**Pressure and the density of SrF2 (fluorite)**

The runs below seek the pressure at which SrF2 (fluorite) has a density of 4.533 g/cm³, within 0.030 g/cm³. All of them were carried out with PBEsol in Quantum ESPRESSO. Runs can be carried out at 0, 3, 6 and 12 GPa and at no other settings.

Starting at 0 GPa, the value obtained is 4.372 g/cm³. The result up to here was too low. Given that pressure raises the density, the appropriate next setting was 3 GPa, and it gave 4.540 g/cm³. As this lies within the tolerance of the target, the search ended at this point. The interpolated setting for exactly 4.533 g/cm³ lies at about 2.88 GPa.